This section describes a search: at which pressure does the change in volume per atom of CuAg2Sn (Pmn2_1) come to -8.64 %, within 0.40 %? The calculations were done with SevenNet-0, using SevenNet. Keep in mind that calculations can be run only at 5, 10, 15 and 20 GPa, so the answer has to be one of these settings.

Our starting point is 15 GPa, which gives -11.06 %. Too low so far. We need a second point to see the trend, and a run at 10 GPa gives -8.39 %. The result lies within the tolerance, which completes the search after two runs.